At what thickness of a film with (11-20) faces does the net spin moment per atom of MgFeB4 (P6/mmm) reach 0.118 μB, to within 0.010 μB? We answer this with calculations using PBE in Quantum ESPRESSO. The calculations can be carried out only at the following settings: 4.5, 6, 7.5 and 9 Å.

The first run, at 4.5 Å, gives 0.060 μB.

With the first run made at a limit of the range and its value too low, settings on only one side are left for consideration. 6 Å is selected next. The result is 0.120 μB.

We are within the tolerance, so the search is complete.